In this section I try to find which of 10 crystals that contain lead has a volume per atom of 11.056 Å³ to within 0.600 Å³, calculating the volume per atom of one candidate after another with vdW-DF-C09 in SIESTA. For each candidate, the mean atomic mass is already known, as shown in the table below.

```
candidate,structure,mean atomic mass (u)
SnPb4TeSe4,R3m,139.10
ZrSnPb2O6,P4mm,72.03
TiSiPb2O6,P4/mmm,58.63
Ag5Pb2O6,P-31m,80.75
Ca2NbPbO6,P4/mmm,47.63
AgPb,CsCl type,157.53
TaPb2BiO6,Pmna,90.03
Cs3Sn2PbBr9,P-3m1,104.17
CaHfSnPbO6,F-43m,64.05
Ba2RuPbO6,P4/mmm,67.89
```

Previous results for crystals that contain lead reveal a tendency for a higher mean atomic mass to accompany a larger volume per atom, and the candidates were chosen with this in mind.

The first calculation was done for ZrSnPb2O6, and the result is 14.267 Å³. Because the last result is too high, TiSiPb2O6 was taken next, as its mean atomic mass of 58.63 u is lower, and the calculation gives 11.311 Å³. This meets the target of 11.056 Å³ within the tolerance, so the search ends with this crystal after two runs.